In this part I wanted to find out at which strain along [0001] under uniaxial stress the minimum direct gap of ZrSiC2 (R3m) reaches 1.438 eV, within 0.004 eV. To answer this I ran calculations with mBJ in VASP 6.6.1. The crystal structures used here had already been relaxed with PBEsol. I could only run the calculations at 0, +0.75, +1.5 and +2.25 %.

I started at 0 % and got 1.525 eV. The starting setting was already at the limit of the range, and the value was too high, so only one direction was left to search. The run with +0.75 % gave 1.499 eV. The straight line through the two most recent points meets the target at about +2.51 %, so I chose +2.25 % as the nearest possible setting. This gave 1.440 eV. That is close enough to the target of 1.438 eV, and the search ended after three runs.